Runs with MACE-MPA-0 in MACE 0.3.16 were used to locate the share of O replaced by S at which the mean nearest-neighbour distance of CdO (rock salt) equals 2.47 Å to within 0.02 Å. Only 0, 25, 50, 75 and 100 % are available as settings for the runs.

Starting at 100 %, the result is 2.75 Å. The first result, taken at the outermost setting, exceeded the target. The search can only move one way from there, so 75 % followed, giving 2.67 Å.

The last step helped but did not go far enough. At 25 %, further in the same direction, the result is 2.48 Å. With this result inside the tolerance, the search is complete after three runs.